## Tuning the mean nearest-neighbour distance of Si5Ge6Pb (P3m1) through the strain along [0001] under uniaxial stress

The mean nearest-neighbour distance of Si5Ge6Pb (P3m1) should come to 2.466 Å, within 0.002 Å. The question is which strain along [0001] under uniaxial stress achieves this, and PBE calculations in Quantum ESPRESSO settle it. Runs were possible at a fixed set of values, namely -2, -1, 0, +1 and +2 %.

A first run at -1 % returns 2.441 Å.

A known effect guides the next step: stretching a crystal usually moves its atoms apart. The value so far is too low. So the search moves to 0 %. That run gives 2.450 Å.

A linear estimate from the last two runs puts the target near +1.8 %. We run at +2 %, the nearest setting. The result is 2.470 Å.

Between 0 % and +2 %, the value crosses the target. The next step is +1 %, within that interval. It returns 2.460 Å.

The two neighbouring settings +1 % and +2 % enclose the target of 2.466 Å. Yet neither result lands within the tolerance. There is no setting in between to try. The best available is +2 %, at 2.470 Å. A linear estimate places the target near +1.6 %.